I search for the biaxial strain in the (001) plane that gives ZnGa2S4 (I-4) a mean nearest-neighbour distance of 2.2945 Å (tolerance 0.0005 Å), calculating with r2SCAN in VASP. The settings available to me are -2, -1, 0, +1 and +2 %, and no others.

At 0 % the first run gives 2.2922 Å. Stretching a crystal usually moves its atoms apart. With the current value too low, that points me to +1 %, and the run there gives 2.2943 Å. Done: +1 % gives 2.2943 Å, close enough to 2.2945 Å. Total: two runs.